For BaNi2SbAs (I4mm), the strain along [001] under uniaxial stress is sought at which the volume per atom equals 21.997 Å³ to within 0.020 Å³. The volume per atom is calculated with PBE using SIESTA 5.4.2. No settings other than 0, +1.5, +3 and +4.5 % could be computed in this series.

A first calculation was made at +3 %. It gave 21.896 Å³.

Since the value so far is too low and stretching a crystal usually gives it more volume, the search continued with +4.5 %. This run gave 21.999 Å³. The target is thus met within the tolerance, and the search concludes.